**Selection among crystals that contain niobium by Young's modulus**

One of 11 crystals that contain niobium is to be identified whose Young's modulus comes to 193.6 GPa, within 20.0 GPa. The candidates are calculated in turn with PET-OMat-S in UPET 0.3.1.

The formation energy of each candidate is known from earlier calculations and is listed in the following table.

\begin{tabular}{lrr}
\hline
candidate & structure & formation energy (eV/atom) \\
\hline
Nb2CrWN2 & P4mm & -0.683 \\
Nb4Cr2C3 & P-3m1 & -0.288 \\
Ta3Nb2 & I4/mmm & 0.003 \\
TiNb3N4 & Imm2 & -1.252 \\
NbVCrN3 & P-62m & -0.849 \\
HfTa2NbC4 & C2/m & -0.732 \\
Nb3Si3C5 & Cm & 0.140 \\
TaNb3As2N2 & Pmm2 & -0.577 \\
TaNb4N5 & P-6m2 & -1.162 \\
Ta2NbCN2 & P3m1 & -0.920 \\
NbSnH4 & R-3m & 0.154 \\
\hline
\end{tabular}

For crystals that contain niobium, previous calculations indicate that the Young's modulus is mostly lower where the formation energy is higher. The candidates are selected on this basis. The first calculation, for HfTa2NbC4, yields a Young's modulus of 449.4 GPa. Being above the target, the result points to a crystal with a higher formation energy. For Ta3Nb2, with 0.003 eV/atom, the calculation gives 60.0 GPa. A linear estimate from the last two results puts the target near a formation energy of −0.249 eV/atom. The closest remaining candidate is Nb4Cr2C3, with −0.288 eV/atom, which yields 217.1 GPa. The three runs made did not yield the wanted crystal. Its formation energy is expected to lie between −0.288 eV/atom and 0.003 eV/atom, an estimate based on the results so far and on the rule that directed the search. Every untried candidate lies outside this interval. The closest value obtained was 217.1 GPa, for Nb4Cr2C3.